Tuning the lattice parameter c of CdSiAs2 (P3m1) by pressure

The pressure is sought at which the lattice parameter c of CdSiAs2 (P3m1) comes to 6.79 Å, within 0.01 Å. The lattice parameter c is calculated with PET-MAD-S 1.6 in UPET. The admissible settings are 0, 1, 2 and 3 GPa, and no others.

First result, at 0 GPa, is 6.85 Å. The value so far is too high. Since pressure usually shortens the lattice parameters, the next setting is 1 GPa, on the side this indicates. It gives 6.82 Å. A straight line through the last two runs reaches the target at about 2.0 GPa. The nearest available setting is 2 GPa, which gives 6.79 Å. The target is 6.79 Å, and this result is within the tolerance. Total: three runs.